# Crystals that contain zirconium: looking for a given maximum zone-centre phonon frequency without LO shift

Using MACE-MPA-0 in MACE 0.3.16, we calculate the maximum zone-centre phonon frequency without LO shift of candidates from a set of 14 crystals that contain zirconium, one at a time, until one lies within 20.00 cm⁻¹ of 754.05 cm⁻¹.

From earlier calculations we already know the volume per atom of every candidate. The values are collected here:

```
candidate,structure,volume per atom (Å³)
Zr4Hf3Si,Pmm2,21.494
Zr2TiVSi8,P2,14.888
ZrTiC2,R-3m,11.783
SrSc2ZrO6,P4/mmm,13.027
Zr3CN2,P-3m1,12.485
ZrVC2,R3m,13.847
ZrRuPb2O6,I4mm,13.848
ZrP,P6_3/mmc,18.627
ZrCrCN,P4/mmm,10.664
Sr2ZrHfO6,C2/m,14.178
ZrTaNbRu3,P4mm,16.733
Zr2GeSnO8,P-4m2,11.432
ZrHfMo4,F-43m,18.101
ZrHfC2,R-3m,12.904
```

For crystals that contain zirconium, earlier results suggest that the volume per atom and the maximum zone-centre phonon frequency without LO shift move in opposite directions: a larger volume per atom mostly means a lower maximum zone-centre phonon frequency without LO shift. The choice of candidate follows this rule.

The search begins with SrSc2ZrO6. Its maximum zone-centre phonon frequency without LO shift is 830.91 cm⁻¹. Too high. We pick Sr2ZrHfO6, whose volume per atom is larger at 14.178 Å³, and obtain 762.61 cm⁻¹. Sr2ZrHfO6 meets the target with 762.61 cm⁻¹, after two runs.